At which pressure does the minimum optical phonon frequency of AlIn2N3 (P-3m1) reach 110.2 cm⁻¹, within 0.5 cm⁻¹? Calculations with PBE in Quantum ESPRESSO answer this. Calculations can only be carried out at the following settings: 0, 2, 4 and 8 GPa.

The search begins with a run at 8 GPa, which gives 116.7 cm⁻¹.
Next comes 2 GPa, which gives 110.1 cm⁻¹. It is chosen because the first run, made at the extreme setting, gave a value that was too high, so only settings on the opposite side are left to try.
Since this value lies within the tolerance, no further run is needed.
The exact value of 110.2 cm⁻¹ would lie at about 2.09 GPa, by interpolation between the runs.